# Worked problem: a target volume per atom among crystals of space group Pm that contain sulfur

The task is to find, among 12 crystals of space group Pm that contain sulfur, one with a volume per atom of 25.2 Å³ within 0.5 Å³. Each candidate is calculated in turn with PBEsol in VASP 6.6.1.

Each candidate's mean atomic mass is listed here:

<table>
<tr><th>candidate</th><th>mean atomic mass (u)</th></tr>
<tr><td>Cd4Se3S</td><td>89.83</td></tr>
<tr><td>Hg4TeSe2S</td><td>140.00</td></tr>
<tr><td>Mg2ZnCdTeSO2</td><td>52.26</td></tr>
<tr><td>ZnHgSeSO8</td><td>42.08</td></tr>
<tr><td>BaSnC2S2N2Cl2</td><td>44.31</td></tr>
<tr><td>ZrHfTi2S8</td><td>51.83</td></tr>
<tr><td>Pb2SeSO6</td><td>62.14</td></tr>
<tr><td>Ge4Te3S</td><td>88.17</td></tr>
<tr><td>Al4TeSeS2</td><td>47.33</td></tr>
<tr><td>LuY3S3O3</td><td>58.59</td></tr>
<tr><td>Cd5HgS6</td><td>79.58</td></tr>
<tr><td>Mg2ZnHgS4</td><td>55.35</td></tr>
</table>

For crystals of space group Pm that contain sulfur, earlier results suggest that a higher mean atomic mass mostly comes with a larger volume per atom. The candidates are picked with this in mind.

1. The search begins with Pb2SeSO6, which gives 15.0 Å³.
2. Too low. Next is Hg4TeSe2S, chosen for its higher mean atomic mass of 140.00 u, and it gives 29.4 Å³.
3. That is too high, so a crystal with a lower mean atomic mass comes next: Cd4Se3S, with a mean atomic mass of 89.83 u. It gives 27.3 Å³.
4. Since the value is too high, the search moves to a lower mean atomic mass. The choice is Cd5HgS6 (79.58 u), which gives 24.9 Å³.

This is the crystal that was looked for, so the search ends here.